## A target effective hole mass among crystals of space group C2/m

This section searches 15 crystals of space group C2/m for an effective hole mass of 0.60 mₑ within 0.09 mₑ. Each candidate is calculated in turn with PBEsol in Quantum ESPRESSO 7.5. The table below collects the minimum direct gap of every candidate from earlier calculations.

```
candidate,minimum direct gap (eV)
Hf2Ti3O10,1.62
Cd2As2O7,1.98
CaMgC2N4,4.20
LaScO3,3.13
TlCu7O4,0.45
SiGe3Sn2N8,0.94
Pb2OF5,1.45
TaAlO4,4.44
NaIn2AgS4,0.98
LiNbS3,0.52
YAlInN3,1.84
NbInO4,3.82
Y2ScInN4,1.37
ZrSi2GeO8,2.98
ZrHf2TiO8,2.54
```

For crystals of space group C2/m, earlier results link a larger minimum direct gap to a mostly larger effective hole mass, and the search relies on this link. The first candidate is ZrSi2GeO8, and its effective hole mass comes out as 1.49 mₑ. We continue with Hf2Ti3O10, whose minimum direct gap is smaller at 1.62 eV, because the last result is too high. This yields 0.74 mₑ. The last two results, joined by a straight line, point to a minimum direct gap of about 1.37 eV. Among the candidates left, Y2ScInN4 with 1.37 eV is nearest, and its result is 0.58 mₑ. This crystal meets the target of 0.60 mₑ, and the search stops.